The aim was to find, among 14 crystals of three elements, one whose bulk modulus is 58 GPa to within 1 GPa, calculating candidates one after another with GFN1-xTB in tblite.

The table below lists the mean nearest-neighbour distance of each candidate, as known from earlier calculations.

```
candidate         mean nearest-neighbour distance (Å)
In6AsP5 (P3m1)                                  2.589
Ag4BrCl3 (Pm-3m)                                2.828
In3As2P (P3m1)                                  2.602
SiGe8Sn3 (P31m)                                 2.511
Al3Ga4As7 (Cm)                                  2.444
AlGa5As6 (C222)                                 2.468
Si2Ge3Sn (Imm2)                                 2.478
Si6GeSn5 (Cm)                                   2.461
AlIn4P5 (R3m)                                   2.523
AlGa2P3 (I-4m2)                                 2.420
ZrW3Se8 (P-6m2)                                 2.555
TiSi4C5 (R3m)                                   1.923
In3AsP2 (Imm2)                                  2.588
Si14GeSn (Amm2)                                 2.421
```

The choice is guided by earlier results for crystals of three elements, in which a larger mean nearest-neighbour distance mostly came with a lower bulk modulus.

The first candidate is Si2Ge3Sn, whose bulk modulus comes out as 75 GPa.

This is too high, so we turned to a crystal with a larger mean nearest-neighbour distance: In3AsP2, whose mean nearest-neighbour distance is 2.588 Å, gives 62 GPa.

A linear estimate from the last two results points to a mean nearest-neighbour distance of about 2.622 Å. Among those left, In3As2P (2.602 Å) is closest, with a result of 57 GPa.

This is within the tolerance, so the crystal sought has been found after three runs.